**Strain along [100] under uniaxial stress as a control on the volume per atom of TiV3Co4Si4 (Pm)**

Calculations with PBEsol in VASP serve to locate the strain along [100] under uniaxial stress at which TiV3Co4Si4 (Pm) reaches a volume per atom of 11.949 Å³, within 0.008 Å³. The available settings were limited to -1.6, -0.8, 0, +0.8 and +1.6 %.

At 0 %, the first run yields 11.904 Å³. So far the result is too low, and because stretching a crystal usually gives it more volume, the search moves to +0.8 %. There the calculation gives 11.944 Å³. Here the target of 11.949 Å³ is met within the tolerance, after two runs in total.